### Choosing the strain along [001] under uniaxial stress for a target minimum direct gap in Si3GeSn2N8 (Pm)

We want to know at what strain along [001] under uniaxial stress the minimum direct gap of Si3GeSn2N8 (Pm) comes to 3.202 eV, give or take 0.004 eV. To find out, we run HSE06@PBE in GPAW. We did not relax the structures with the same method. They had already been relaxed with r2SCAN. The available settings are -2.4, -1.2, 0, +1.2 and +2.4 %. Nothing in between can be computed.

The first run, at 0 %, gives 3.186 eV.

We are below the target and do not yet know which way to go, so we also run at +1.2 %. That gives 3.204 eV. This is within the tolerance of the target, so the search stops here.